Finding the biaxial strain in the (110) plane at which GaAlAs2 (P-4m2) reaches a target mean nearest-neighbour distance

The question: at which biaxial strain in the (110) plane does the mean nearest-neighbour distance of GaAlAs2 (P-4m2) reach 2.4572 Å, within 0.0030 Å? We answer it with PBE calculations in VASP. Only -3, -1.5, 0, +1.5 and +3 % can be used as settings.

The first run is at 0 %. It gives 2.4831 Å. The current result is too high. We know that stretching a crystal usually moves its atoms apart. So we move to -3 %. The result there is 2.4560 Å. The result lies within the tolerance, so the search is over. To hit 2.4572 Å exactly, the setting would be about -2.87 %. This is an interpolation between the runs.